### Screening crystals of space group R3m that contain fluorine for a target band gap

Among 13 crystals of space group R3m that contain fluorine, one with a band gap of 2.10 eV within 0.20 eV is sought. r2SCAN calculations in VASP, one candidate at a time. Before these calculations, all structures were relaxed with PBE.

Each candidate with its mean atomic mass, known beforehand:

```json
[
  {"candidate": "BaZrO2F2", "mean atomic mass (u)": 49.76},
  {"candidate": "LuAgPF", "mean atomic mass (u)": 83.20},
  {"candidate": "Cs2Ga2Cl3F3", "mean atomic mass (u)": 56.86},
  {"candidate": "HfPbO2F2", "mean atomic mass (u)": 75.95},
  {"candidate": "CsLaNF", "mean atomic mass (u)": 76.21},
  {"candidate": "Hg2AsF", "mean atomic mass (u)": 123.78},
  {"candidate": "Cs2GaTlCl3F3", "mean atomic mass (u)": 70.33},
  {"candidate": "Hg2NF", "mean atomic mass (u)": 108.55},
  {"candidate": "LuAuPF", "mean atomic mass (u)": 105.48},
  {"candidate": "Mg2AsF", "mean atomic mass (u)": 35.63},
  {"candidate": "BaCeO2F2", "mean atomic mass (u)": 57.91},
  {"candidate": "BaHfO2F2", "mean atomic mass (u)": 64.30},
  {"candidate": "Cs2Tl2Cl3F3", "mean atomic mass (u)": 83.79}
]
```

For crystals of space group R3m that contain fluorine, earlier results link a higher mean atomic mass mostly to a smaller band gap. The choice of candidates follows this.

First candidate: BaZrO2F2, 4.58 eV. Above the target, so a higher mean atomic mass is tried next. LuAgPF, at 83.20 u, gives 0.65 eV. By a straight line through the last two results, the target lies near a mean atomic mass of 70.86 u. Cs2GaTlCl3F3, at 70.33 u, comes nearest and gives 1.49 eV. A straight line through the last two results puts the target at a mean atomic mass of about 60.98 u. Nearest among those left is BaCeO2F2 (57.91 u), giving 2.12 eV. Match found after four runs: this crystal meets 2.10 eV within tolerance.